At which share of Al replaced by Sn does the lattice parameter c of AlP (wurtzite) reach 6.3377 Å, within 0.0040 Å? Calculations with MACE-MPA-0+D3(BJ) in MACE answer the question. Calculations are available only at 0, 5.56, 12.5 and 25 %.

At 12.5 %, the first calculation gives 6.3781 Å. This is above the target. One run does not show which way to go, so a second run is made at 0 %. It gives 6.3290 Å. With the target between the results at 0 % and 12.5 %, 5.56 % is chosen next, between the two. It yields 6.3497 Å. Neither 0 % nor 5.56 % gives a result within the tolerance, even though they are neighbours and the target of 6.3377 Å lies between their results. The closer one is 0 %, at 6.3290 Å. A straight-line estimate puts the target at about 2.3 %.